For Si2N2O (Cmc2_1), the strain along [010] under uniaxial stress is varied until the band gap comes to 5.37 eV within 0.01 eV. Method: r2SCAN, program: VASP 6.6.1. Prior to these calculations, all structures had been relaxed with PBE. No settings other than -2.4, -1.2, 0, +1.2 and +2.4 % can be run.

Run 1, at 0 %: 5.44 eV. This is too high. The direction is not known from one run, so a second run is made at +1.2 %. It gives 5.41 eV. By a straight line through the two latest results, the target lies at about +2.8 %. The run at +2.4 %, nearest to it, gives 5.37 eV. The value is within the tolerance, and the search was stopped here, after three runs.